Selection by mean nearest-neighbour distance among crystals of space group P6_3/mmc

This section searches 11 crystals of space group P6_3/mmc for one whose mean nearest-neighbour distance is 2.6123 Å, within 0.0200 Å. Each candidate is calculated separately with HSEsol in the unnamed plane-wave code.

The table below lists each candidate together with its mean atomic mass, which is already known.

| candidate | mean atomic mass (u) |
|---|---|
| Zr2S | 71.5 |
| Zr2GaC | 66.0 |
| Ti2S | 42.6 |
| Cu3Ge | 65.8 |
| Hf2S | 129.7 |
| V2GaC | 45.9 |
| GaMo2C | 68.4 |
| V2AlN | 35.7 |
| Ti2AlN | 34.2 |
| Sc2GaC | 42.9 |
| AlCuO2 | 30.6 |

Among crystals of space group P6_3/mmc, earlier calculations indicate that those with a higher mean atomic mass generally also have a larger mean nearest-neighbour distance, and the selection was made on this basis.

V2GaC is calculated first and gives 2.1512 Å. The value falls short of the target. The next candidate therefore has a higher mean atomic mass: Hf2S, at 129.7 u, which gives 2.6023 Å. As the result lies within the tolerance, the search ended with this crystal.